At which biaxial strain in the (001) plane does the in-plane stress of CsCaI2Br (Pmmm) reach -0.619 GPa, within 0.090 GPa? PBEsol calculations in VASP are used to find out. Only -2, -1, +1 and +2 % can be used as settings for the runs.

A first calculation at +1 % returns 0.365 GPa.

The search moves to -1 %, because the value is too high and more stretching needs more tensile stress. The result there is -0.405 GPa.

A straight line through the last two runs reaches the target at about -1.6 %. The nearest available setting is -2 %, which gives -0.852 GPa.

Neither -2 % nor -1 % gives a result within the tolerance, although the target of -0.619 GPa lies between them and no setting exists in between. The best is -1 %, with -0.405 GPa. A straight line through both results meets the target at roughly -1.5 %.